## Search over thickness of a film with (010) faces for a set surface energy in Mg2ZnCdO4 (Amm2)

The target is a surface energy of 0.97 J/m² for Mg2ZnCdO4 (Amm2), with a tolerance of 0.01 J/m². The setting varied is thickness of a film with (010) faces. Each run is a PBE calculation in SIESTA 5.4.2. No setting other than 4, 8, 12 and 16 Å is open for a run.

At 12 Å, the first result is 0.99 J/m². This is too high. One run does not show which way to go, so a second run is made at 16 Å. It gives 0.97 J/m². That is within the allowed distance from 0.97 J/m². The search is complete.